Screening films that contain tantalum by ionisation energy

Here the search runs over crystals, not settings: 13 films that contain tantalum, each calculated in turn with PBEsol in the unnamed plane-wave code, until one has an ionisation energy of 4.6 eV within 0.1 eV.

From earlier calculations we already know the band gap for each candidate:

| candidate | crystal structure | film | band gap (eV) |
|---|---|---|---|
| Mg2TaN3(010) | C2/m | 9.2 Å | 0.5 |
| Sr2TaGaO6(100) | I4/m | 8.3 Å | 3.1 |
| Ta2WMoN4(010) | Cm | 6.1 Å | 0.2 |
| LaTaSiGeO8(100) | I-4m2 | 10.4 Å | 2.6 |
| TaInO4(001) | P2/c | 10.3 Å | 2.8 |
| TaNbO5(010) | P2_1/m | 9.6 Å | 2.1 |
| LaTaSi2O8(100) | I-4m2 | 3.4 Å | 1.9 |
| TaAlO4(001) | C2/m | 18.4 Å | 3.8 |
| ScTaO4(010) | P2/c | 5.7 Å | 4.1 |
| TaCrO4(100) | Pmn2_1 | 9.1 Å | 0.3 |
| Ta2O5(010) | Pmmn | 6.5 Å | 1.9 |
| SrTaNO2(010) | Pmc2_1 | 5.7 Å | 2.7 |
| MgTaNbO6(100) | P-42_1m | 9.5 Å | 2.9 |

Earlier results for films that contain tantalum show that those with a larger band gap mostly have a higher ionisation energy. We use this to guide the choice.

The calculation for TaNbO5(010), the first candidate, gives 6.2 eV.

Too high. We pick a crystal with a smaller band gap, Mg2TaN3(010) (0.5 eV), and get 4.6 eV.

That is close enough to the target of 4.6 eV, so this crystal is the answer.